The longitudinal speed of sound of GaN (wurtzite) as a function of strain along [0001] under uniaxial stress

To pin down the strain along [0001] under uniaxial stress at which GaN (wurtzite) had a longitudinal speed of sound of 7.415 km/s, within 0.004 km/s, a series of PBEsol runs was made in Quantum ESPRESSO. Only a fixed set of settings was available for the simulations: -3.6, -2.4, -1.2 and 0 %.

A first calculation at 0 % yielded 7.376 km/s. Since the first run, at one end of the settings, had landed too low, the remaining candidates all lay on one side of it. The calculation at -1.2 % followed and returned 7.414 km/s. This matched 7.415 km/s closely enough, and the search was complete.